The transverse speed of sound of Sc (hcp) depends on the pressure. We seek the setting that gives 3.34 km/s, within 0.01 km/s, using calculations with PBEsol in VASP. The search is restricted to the settings at which runs can be performed, namely 0, 2, 4 and 6 GPa.

At 0 GPa, the initial run gives 3.30 km/s. The first run was placed at one end of the range of settings, and its result came out too low. Only settings on one side are left to try, so the search moves to 2 GPa, which gives 3.34 km/s. The result therefore meets the target within the tolerance. In total, two runs were needed.